Among 8 crystals of three elements, we look for one with a degree of spin polarisation near the Fermi level of 97.6 %, to within 4.0 %. Candidates are calculated one after another with PBE+U in VASP. Before these calculations, the structures were relaxed with PBEsol. The candidates, with their known mean atomic mass:

```
candidate  structure  mean atomic mass (u)
Cr2SeO          R-3m                  49.7
TiIn3O6           R3                  48.8
Mn2SeO          R-3m                  51.2
CaFeO2        P4/mmm                  32.0
HoOs2Sn2      I4/mmm                 156.6
TiVO4           Cmmm                  27.1
CaCoO2        P4/mmm                  32.8
Fe2SeO          R-3m                  51.7
```

Within crystals of three elements, earlier results show that candidates with a higher mean atomic mass mostly have a lower degree of spin polarisation near the Fermi level. The next candidate is chosen accordingly.

1. HoOs2Sn2 is calculated first and gives 2.4 %.
2. To raise the result, Mn2SeO is taken next, with a lower mean atomic mass of 51.2 u. It gives 2.5 %.
3. The value is below the target. The next candidate, CaFeO2, has a lower mean atomic mass of 32.0 u and yields 16.5 %.
4. The last result is too low, so the next candidate has a lower mean atomic mass: TiVO4, with 27.1 u. It gives 100.0 %.

This is the crystal that was looked for. The search took four runs.